We run UPET with PET-MAD-S 1.6 on AlCuIr (C2/m) and change the pressure until the mean nearest-neighbour distance lands on 2.513 Å, within 0.002 Å. Here the calculations cover 0, 2, 4 and 8 GPa and no other settings.

At 0 GPa, our first calculation gives 2.519 Å.

Right now we are too high. Here the physics helps: pressure usually brings the atoms closer together. That points us to 4 GPa, which gives 2.505 Å.

If we draw a straight line through the last two points, it reaches the target near 1.7 GPa. We run the closest available setting, 2 GPa, and get 2.512 Å.

We now hit 2.513 Å within the tolerance, which finishes the search after three runs.

The table below lists every run from above, in the order we ran them.

| pressure (GPa) | mean nearest-neighbour distance (Å) |
|---|---|
| 0 | 2.519 |
| 4 | 2.505 |
| 2 | 2.512 |